Which pressure gives MgZn2O3 (P-3m1) a lattice parameter a of 3.008 Å, within 0.003 Å? Each run is a PBE calculation in CP2K 2026.2. Runs are limited to 0, 3, 6, 9 and 12 GPa.

Initial setting 0 GPa gives 3.063 Å.

Current value: too high. It is known that pressure usually shortens the lattice parameters. This points to 6 GPa as the next setting, and it gives 3.027 Å.

From a linear estimate, the target lies at about 9.2 GPa. Running the nearest setting, 9 GPa: 3.010 Å.

That is near enough to 3.008 Å, so the search ends after three runs.